The question was what biaxial strain in the (0001) plane brings the maximum zone-centre phonon frequency without LO shift of MoSeS (P6_3mc) to 431 cm⁻¹, give or take 1 cm⁻¹. I searched for the answer with PBE+D3(BJ) in VASP. Of all the settings, only 0, +0.8, +1.6 and +2.4 % are open to me for runs.

My first run, at 0 %, gave 437 cm⁻¹. The value from my first run was too high, and that run had used the last setting available in that direction. That left one side only, so I tried +1.6 % and got 431 cm⁻¹. This is close enough to 431 cm⁻¹, and the search ended with that run.